At what share of Se replaced by S does the band gap of GaSe (single layer) come to 2.31 eV, within 0.03 eV? Calculations with PBE+D4 in VASP will settle this. The geometry of each crystal comes from an earlier relaxation with PBE. It is worth stating the constraint explicitly: the only settings available for runs are 0, 25, 50, 75 and 100 %.

We begin at 50 % and obtain 2.00 eV. We are too low, but one run does not show which direction raises the value. A second run at 100 % gives 2.33 eV. The result is close enough to the target of 2.31 eV, and no further runs are needed. Interpolated between the runs, the exact value of 2.31 eV would lie near 97.0 %.